# Searching crystals that contain antimony for a target minimum direct gap

One candidate at a time, TASK calculations in GPAW 26.7.0 give the minimum direct gap of 10 crystals that contain antimony, with the aim of reaching 0.527 eV within 0.040 eV. The crystal structures had been relaxed with r2SCAN before these calculations.

The following table lists the candidates and their mean atomic masses, which are already known.

```
candidate             mean atomic mass (u)
Ga4SbP3 (P-43m)                         62
LiMgSb (P6_3mc)                         51
In4SbP3 (P-43m)                         84
Ga2InSb3 (I-4m2)                       103
GaSb (zinc blende)                      96
AlIn2Sb3 (Imm2)                        104
Ga2SbAs (Pmn2_1)                        84
BaMnSbF (P4/nmm)                        83
YPtSb (half-Heusler)                   135
Zn2Ge2SbAsP2 (P1)                       67
```

Since earlier results for crystals that contain antimony show that those with a higher mean atomic mass mostly have a smaller minimum direct gap, the mean atomic mass of each candidate offered a guide to where its minimum direct gap would lie.

The first result is that of In4SbP3: 0.944 eV.

This is above the target, and Ga2InSb3 is chosen next for its higher mean atomic mass of 103 u. It yields 0.500 eV.

This crystal is the one that was looked for, and the search ends after two runs.